Dependence of the in-plane stress of ZnH6C2 (P2_1/c) on biaxial strain in the (001) plane

Calculations with rVV10 in the unnamed plane-wave code are used to find the biaxial strain in the (001) plane that gives ZnH6C2 (P2_1/c) an in-plane stress of 0.225 GPa, with a tolerance of 0.020 GPa. Runs are available at -2, -1, +1 and +2 % and at no intermediate or further settings.

The run at +1 % is the first and gives 0.142 GPa.

The result so far is too low. Since more stretching needs more tensile stress, the next run used +2 %, which gave 0.231 GPa.

This meets the target within the tolerance. The search stops here, with two runs made in total.